For MoSe2 (P6_3/mmc), the biaxial strain in the (0001) plane that brings the band gap to 1.22 eV within 0.01 eV was sought through calculations with G0W0@PBE in ABINIT. Prior to these calculations, the structures were relaxed with PBE+D3(BJ). Calculations can be performed only at the following settings: -3, -2, -1 and 0 %.

A first run was made at 0 % and gave 1.13 eV. Since the first run, at the outermost setting, gave too low a value, only one direction was left open. Accordingly, −2 % was examined next, and 1.18 eV was obtained. By a linear estimate, the target is reached at about −3.6 %. The run at the nearest setting, −3 %, yielded 1.22 eV. This result is within the tolerance, so the search was concluded.